The question is at which biaxial strain in the (001) plane the density of SiSn (Imm2) reaches 4.512 g/cm³, within 0.006 g/cm³. We answer it with MACE-MPA-0 calculations in MACE. Only the settings -1.2, 0, +1.2 and +2.4 % can be used here, so any value in between has to be judged from these runs.

A first calculation at 0 % returns 4.470 g/cm³. The current value is too low, and stretching a crystal usually lowers its density. This points to -1.2 % as the next setting. The run gives 4.514 g/cm³. That result is close enough to the target, and the search ends.